This search runs through 13 films that contain nitrogen, one calculation at a time, until one has a density of states near the Fermi level of 0.98 states/eV per atom, within 0.02 states/eV per atom. All calculations use PBE in VASP. Previous calculations have established the mean nearest-neighbour distance of every candidate. These values are collected in the following table.

```
candidate      crystal structure    film  mean nearest-neighbour distance (Å)
HfTi2CN2(001)               Immm  13.9 Å                                2.134
Ti2N(001)                 rutile   7.6 Å                                2.008
TiMo3CN(100)                Imm2   4.3 Å                                2.102
CrN(11-20)               WC type   6.7 Å                                1.954
Hf3CN2(001)               I4/mmm  13.8 Å                                2.242
Ti2CN(10-10)               P-3m1   7.8 Å                                2.084
ZrN(110)               rock salt   8.1 Å                                2.193
ZrTi5N6(100)                C2/m   6.5 Å                                2.101
ZrHfCN(11-20)               P3m1   4.8 Å                                2.128
Hf2TiN3(010)                Immm   6.7 Å                                2.160
Hf5C2N3(100)                R-3m   8.3 Å                                2.139
TiTaN(100)                  Cmmm  14.0 Å                                2.085
Ti4NbN5(100)                I4/m  13.5 Å                                2.054
```

Earlier results for films that contain nitrogen show that those with a larger mean nearest-neighbour distance mostly have a lower density of states near the Fermi level. This trend guides the choice among the candidates. We start with Hf3CN2(001). Its density of states near the Fermi level is 0.25 states/eV per atom. This is too low, so the next candidate should have a smaller mean nearest-neighbour distance: Ti2N(001), with 2.008 Å. It gives 0.97 states/eV per atom. This result is within the tolerance, and so this crystal is the answer to the search.